Calculations with VASP 6.6.1 at the LAK level are used to find the strain along [100] under uniaxial stress at which ZrHfN2 (P4/mmm) has a density of 10.16 g/cm³ ± 0.01 g/cm³. The permitted settings are -2, -1, 0, +1 and +2 %. No other values can be requested.

The first run, at 0 %, gives 10.25 g/cm³. +1 % is chosen next. The value so far is too high, and stretching a crystal usually lowers its density. The run with +1 % gives 10.20 g/cm³. A linear estimate based on the last two runs gives +1.8 %. The closest available setting is +2 %. It yields 10.16 g/cm³. The result matches 10.16 g/cm³ within the tolerance. The search ends after three runs.